Which of 14 crystals that contain iridium has a Debye temperature of 159 K, within 9 K? To answer this, candidates are calculated one after another using SevenNet-0 in SevenNet. Earlier calculations give the following values of volume per atom for the candidates.

```
candidate            volume per atom (Å³)
NiCuIr2 (P-6m2)                     13.06
CoIrSi2 (Pmn2_1)                    13.13
Ni2IrSi6 (P-3m1)                    14.10
IrRuO4 (Cmmm)                       10.90
MnIr (P4/mmm)                       12.98
Li3IrN (Pm-3m)                      11.55
Co3IrSi3Ge (Pm)                     12.75
Ca2IrSnO6 (P4/mmm)                  12.96
Mn2NiIr (C2/m)                      11.56
PtIrSiGe (Pm)                       15.82
Co5Ir3 (Fmm2)                       12.23
HfVIr6 (Fm-3m)                      14.93
Co3IrSi3Ge (R3)                     12.02
ThIr2 (cubic Laves)                 19.13
```

In earlier work on crystals that contain iridium, those with a larger volume per atom were mostly found to have a lower Debye temperature. Candidates are picked with this in mind.

A first calculation, for NiCuIr2, returns 280 K. With the value above the target, a candidate with a larger volume per atom is needed, and HfVIr6 (14.93 Å³) gives 268 K. This is too high, so a crystal with a larger volume per atom comes next: ThIr2, whose volume per atom is 19.13 Å³. It gives 158 K. With this the search is complete after three runs: this is the crystal required.